The task is to find, among 10 crystals of space group P-43m, a crystal whose band gap is 3.601 eV, with a tolerance of 0.100 eV. Each candidate is calculated in turn using HSE06 in VASP 6.6.1. All structures had first been relaxed with r2SCAN, and the calculations were then done on them. The candidates, with their known mean atomic mass, are listed in the following table.

```
candidate  mean atomic mass (u)
Mg3BeTe4                     74
AlIn3P4                      62
Zn4SeS3                      55
Cd4TeS3                      84
MgHg3Te4                    142
Y4Sb2Te3                    109
Cu3AgBr4                     77
Cd4Te3Se                    114
MgBe3Se4                     46
MgBe3Te4                     70
```

For crystals of space group P-43m, previous results indicate that the band gap is mostly smaller where the mean atomic mass is higher. The search makes use of this when choosing the next crystal.

First, Zn4SeS3 is calculated, giving 3.044 eV. Since the value falls short of the target, the next candidate should have a lower mean atomic mass. This is MgBe3Se4, at 46 u, which yields 3.656 eV. This is the crystal that was sought, so the search stops after two runs.